**Which of the crystals that contain antimony has the desired transverse speed of sound?**

Our goal is a transverse speed of sound of 3.373 km/s, within 0.060 km/s, and the candidates are 11 crystals that contain antimony. Each is calculated separately with PBEsol using VASP 6.6.1. Each candidate's volume per atom is available from earlier calculations, and the table that follows sets these values side by side.

| candidate | structure | volume per atom (Å³) |
|---|---|---|
| GaInSb2 | R3m | 31.61 |
| MnPtSb | half-Heusler | 19.29 |
| Al4SbAsP2 | Pmm2 | 23.05 |
| ZnSnSb2 | I-42d | 31.08 |
| Al3GaSb4 | I-42m | 29.16 |
| AlBSbN | R3m | 14.43 |
| Ta3Sb | Pm-3n | 18.01 |
| GaSb3P4 | Cm | 21.21 |
| Al2Ga2SbAs3 | P3m1 | 24.24 |
| Li2TaSbO6 | R-3 | 10.53 |
| Al2GaInSb4 | I-42m | 30.32 |

The choice of candidates is guided by what earlier results show for crystals that contain antimony, namely that those with a larger volume per atom mostly have a lower transverse speed of sound.

The search begins with ZnSnSb2, which yields 2.035 km/s.

The result falls short of the target. We therefore choose Ta3Sb, with its smaller volume per atom of 18.01 Å³, and the calculation gives 2.447 km/s.

Since the value lies below the target, we turn to a crystal with a smaller volume per atom, namely Li2TaSbO6 with 10.53 Å³, and obtain 4.008 km/s.

The linear estimate based on the two most recent results is a volume per atom of about 13.57 Å³. AlBSbN comes closest among the remaining crystals, at 14.43 Å³, and gives 3.391 km/s.

This crystal is therefore the one the search was looking for.